Target: a volume per atom of 20.223 Å³ for Si (diamond), within 0.020 Å³. The strain along [111] under uniaxial stress is varied, and each run is calculated with PBE in VASP. The available settings are limited to -1.6, -0.8, 0, +0.8 and +1.6 %.

We start at 0 % and obtain 20.437 Å³. The value so far is too high. Since stretching a crystal usually gives it more volume, the next setting is -1.6 %, which gives 20.225 Å³. With the target of 20.223 Å³ met within tolerance, no further run is needed. The search took two runs.